This entry seeks the biaxial strain in the (001) plane at which LaNi2 (cubic Laves) has a density of 8.58 g/cm³. A deviation of 0.01 g/cm³ is accepted. The runs use PBE in VASP. Runs are available only at the following settings: -4.5, -3, -1.5 and 0 %.

A first calculation at 0 % yields 8.49 g/cm³.

It is known that stretching a crystal usually lowers its density. The value reached so far is too low. The next run therefore uses −3 %. Its result is 8.69 g/cm³.

Drawing a straight line through the last two results gives about −1.4 %. The closest setting available is −1.5 %. It yields 8.58 g/cm³.

The result matches the target of 8.58 g/cm³ within the tolerance. The search stops after three runs.

All runs described above appear in the following table. They are given in the order of execution.

| strain (%) | density (g/cm³) |
|---|---|
| 0 | 8.49 |
| −3 | 8.69 |
| −1.5 | 8.58 |